We sought the strain along [11-20] under uniaxial stress at which WS2 (P6_3/mmc) had a minimum direct gap of 2.320 eV, within 0.007 eV, and answered the question with HSE06@PBE in GPAW 26.7.0. Before these calculations, the structures had been relaxed with a different method, r2SCAN+D3(BJ). No settings other than -2.25, -1.5, -0.75 and 0 % could be used for the runs.

A first run was made at 0 %. It gave 2.276 eV.
A value that was too low came from the first run, which had used the outermost setting. This left settings on a single side, and the run with -0.75 % that came next gave 2.322 eV.
With this value inside the tolerance, the search was complete after two runs.